Films that contain aluminium: screening by ionisation energy

Which of 13 films that contain aluminium has an ionisation energy of 5.93 eV, within 0.05 eV? The ionisation energy is calculated with PBE in VASP, one candidate at a time.

The following values of band gap come from earlier calculations on the candidates.

| candidate | crystal structure | film | band gap (eV) |
|---|---|---|---|
| GaAlN2(10-10) | R-3m | 4.3 Å | 0.149 |
| LiAlS2(11-20) | R3m | 9.5 Å | 2.150 |
| AlGaAsN(11-20) | P3m1 | 7.1 Å | 0.862 |
| AlBN2(010) | Cm | 4.1 Å | 1.270 |
| Al5AsP4(100) | I-4 | 17.6 Å | 0.579 |
| AlB2SbP2(11-20) | P3m1 | 3.6 Å | 1.254 |
| Al4SbAs2P(11-20) | – | 8 Å, Sb at the surface | 0.962 |
| AlInO3(001) | C2/m | 11.7 Å | 0.890 |
| AlInSbAs(110) | P222_1 | 4.4 Å | 1.276 |
| AlGa2SbAs2(010) | Cm | 4.2 Å | 1.451 |
| Al5As2P3(11-20) | R3m | 4.0 Å | 2.143 |
| AlGaSe3(010) | Cc | 10.3 Å | 1.708 |
| AlGa4P5(100) | I-4 | 8.7 Å | 1.213 |

Earlier results for films that contain aluminium show that those with a larger band gap mostly have a higher ionisation energy. This trend guides the choice of candidates, and it applies only to films that contain aluminium.

The search begins with AlGa2SbAs2(010), whose ionisation energy comes out at 5.19 eV. This is too low, so a crystal with a larger band gap is next: LiAlS2(11-20), with 2.150 eV. It gives 5.94 eV. The search stops here, since this crystal meets the target. Total: two runs.